## Searching crystals of three elements for a given maximum zone-centre phonon frequency without LO shift

Here is the search for a maximum zone-centre phonon frequency without LO shift of 385.5 cm⁻¹, within 10.0 cm⁻¹, among 11 crystals of three elements. Each candidate was calculated in turn with r2SCAN+rVV10 in the unnamed code. I have listed the bulk modulus for every candidate below, as known from earlier calculations.

| candidate | structure | bulk modulus (GPa) |
|---|---|---|
| Ge2SeS | R-3m | 67.9 |
| NbAlO4 | Pbcn | 255.6 |
| NbSnS4 | P-3m1 | 41.2 |
| Ga2TeSe | P6_3mc | 28.8 |
| Ni2SeS | P-6m2 | 139.7 |
| SrTiO3 | cubic perovskite | 194.0 |
| MgPbO3 | R3c | 138.1 |
| YIn2N3 | P-3m1 | 181.3 |
| WMoTe4 | P-6m2 | 39.9 |
| GaInS2 | P6_3mc | 33.2 |
| Al3NiPt | P3m1 | 157.2 |

To choose, I relied on what earlier results show for crystals of three elements: where the bulk modulus is higher, the maximum zone-centre phonon frequency without LO shift is mostly higher too.

1. The first candidate was Ge2SeS, and its maximum zone-centre phonon frequency without LO shift came out as 201.5 cm⁻¹.
2. That is too low, so the next candidate needed a higher bulk modulus: Ni2SeS, with 139.7 GPa. It gave 248.3 cm⁻¹.
3. To bring the value up, I chose SrTiO3, with a higher bulk modulus of 194.0 GPa, and it gave 542.7 cm⁻¹.
4. Going by a straight line through the last two results, a bulk modulus of about 165.0 GPa should hit the target. That made Al3NiPt, with 157.2 GPa, the next choice, and it gave 390.8 cm⁻¹.

Since this is within the tolerance, this crystal is the answer, found after four runs.